The biaxial strain in the (100) plane at which the band gap of Al2SiO5 (Pnma) reaches 7.14 eV, within 0.02 eV, is sought by calculations with mBJ in VASP. Structures relaxed previously with r2SCAN were used for these calculations. No settings other than -0.8, 0, +0.8 and +1.6 % were considered in the runs.

At 0 %, the first run yields 7.27 eV. Too high a value is obtained, so a second run is made at +1.6 % to establish the direction. The result is 7.08 eV. A straight line through the last two runs reaches the target at about +1.09 %. The nearest available setting, +0.8 %, gives 7.18 eV. The target of 7.14 eV falls between the results for +0.8 % and +1.6 %, which are adjacent settings, yet neither result is within the tolerance. +0.8 % comes closest, at 7.18 eV. A straight line between the two results gives about +1.12 %.